Among 11 crystals that contain ruthenium, the aim is to find one with a minimum direct gap of 2.175 eV, within 0.050 eV. The minimum direct gap is calculated with HSE06 in VASP, one candidate at a time. All calculations start from structures that had been relaxed with PBEsol.

The candidates and their known mean atomic masses are listed below.

| candidate | structure | mean atomic mass (u) |
|---|---|---|
| FeRuS4 | P2/m | 47.53 |
| RuS2 | Pa-3 | 55.06 |
| Al4RuOs | C2/m | 66.54 |
| RuAsP | Pmn2_1 | 68.99 |
| RuSbS | P2_1/c | 84.96 |
| TiRuBi2O6 | R3 | 66.29 |
| Ru2Ge3 | P-4c2 | 84.01 |
| RuSbTe | P2_1/c | 116.81 |
| RuAs2 | Pnnm | 83.64 |
| Ca2RuH6 | Fm-3m | 20.81 |
| TiRuTe | half-Heusler | 92.18 |

Among crystals that contain ruthenium, a higher mean atomic mass mostly goes with a smaller value of the minimum direct gap, according to earlier results. The search uses this relation. Al4RuOs is calculated first. The result is 1.168 eV. This result is too low. A crystal with a lower mean atomic mass is taken next. This is FeRuS4, with a mean atomic mass of 47.53 u, and it gives 2.311 eV. Fitting a straight line through the last two results points to a mean atomic mass of about 49.79 u. RuS2 (Pa-3) is the closest candidate left, at 55.06 u, and gives 1.958 eV. The search ends without a match. The results so far and the rule that guided the search put the mean atomic mass of the wanted crystal between 47.53 u and 55.06 u. None of the untried candidates falls in that range. The closest result was that of FeRuS4, at 2.311 eV.